Goal: a band gap of 1.321 eV ± 0.020 eV for TaVO5 (P2_1/m), by varying the biaxial strain in the (010) plane. Calculations: PBEsol, SIESTA 5.4.2. The geometries come from an earlier relaxation with r2SCAN. Runs are possible only at -3, -1.5, 0, +1.5 and +3 %.

The first run, at +3 %, gives 1.660 eV. Since the first run, at an end setting, already gave a value that is too high, only one side is left. Next: 0 %, giving 1.486 eV.

A linear estimate puts the target at about −2.8 %, so −3 % is next and gives 1.313 eV. This lies within the tolerance. Done after three runs.